Share of P replaced by As required for a target lattice parameter a in AlP (zinc blende)

Calculations with PBEsol in GPAW were used to find the share of P replaced by As at which the lattice parameter a of AlP (zinc blende) came to 5.690 Å, to within 0.010 Å. Runs were available for 0, 16.7, 66.7, 83.3 and 100 %, and only for these.

The search began at 0 %, which gave 5.476 Å.
With the first run at the end of the range and its value too low, only one direction was left to search. The run at 66.7 % followed and returned 5.613 Å.
Since the last step had not gone far enough, the search continued to 83.3 %. The result was 5.649 Å.
Moving in the same direction, the next run was at 100 %, which gave 5.685 Å.
With this the target of 5.690 Å was met within the tolerance, and the search stopped.